# Search over share of P replaced by As for a target lattice parameter a in B2PN (R3m)

For B2PN (R3m), runs with PBEsol in VASP search for the share of P replaced by As that brings the lattice parameter a to 3.0061 Å, within 0.0060 Å. Sampling is restricted to 0, 25, 50, 75 and 100 %, with nothing in between.

The search begins at 0 %, with a result of 2.8930 Å.

A first run at the outermost setting fell short, giving a value that was too low. Settings on the opposite side are all that remain. At 25 %, the result is 2.9188 Å.

Not yet far enough. At 50 %, further along, the value is 2.9447 Å.

That step went the right way but not far enough, so 100 % is next. It gives 3.0030 Å.

This falls within the tolerance, so the search for 3.0061 Å ends with four runs.